The question here is at which share of Mg replaced by Zn the formation energy of Mg4SiSnO8 (F-43m) reaches -1.8782 eV/atom, within 0.0400 eV/atom. We answer it with r2SCAN+D3(BJ)-ATM calculations in the unnamed plane-wave code. The choice is limited to 0, 25, 50, 75 and 100 %. Runs at other settings are not possible.

We start at 75 % and obtain -2.1097 eV/atom.

Since the result is too low and the direction is not yet known, a second run follows at 50 %, giving -2.3276 eV/atom.

The direction was wrong. Going to the other side, to 100 %, gives -1.8904 eV/atom.

With -1.8904 eV/atom at 100 %, the target is met after three runs.